Out of 11 crystals of space group I4/mcm, we want the one with a mean nearest-neighbour distance of 2.06 Å, within 0.03 Å. Calculations use MACE-MPA-0 in MACE and treat one candidate at a time. The table lists the mean atomic mass of the candidates, which is known in advance.

\begin{tabular}{lr}
\hline
candidate & mean atomic mass (u) \\
\hline
Pd2B & 75 \\
CrFe4SiB2 & 41 \\
TlSe & 142 \\
InS & 73 \\
GaBiO3 & 65 \\
CaTiO3 & 27 \\
Nb5Ge3 & 85 \\
BaCu2B2O6 & 35 \\
PbSe2 & 122 \\
MgTiO3 & 24 \\
CdPbSe2 & 119 \\
\hline
\end{tabular}

Previous results for crystals of space group I4/mcm indicate that the mean nearest-neighbour distance is mostly larger when the mean atomic mass is higher. That helps us choose among the candidates. We start with InS and obtain 2.73 Å. The value exceeds the target. Next is MgTiO3, with a lower mean atomic mass, namely 24 u. The calculation gives 2.00 Å. From the last two results, a linear estimate gives a mean atomic mass of about 28 u. Among the crystals not yet calculated, CaTiO3 is closest with 27 u. Its result is 2.06 Å. We have found the crystal we were looking for, after three runs.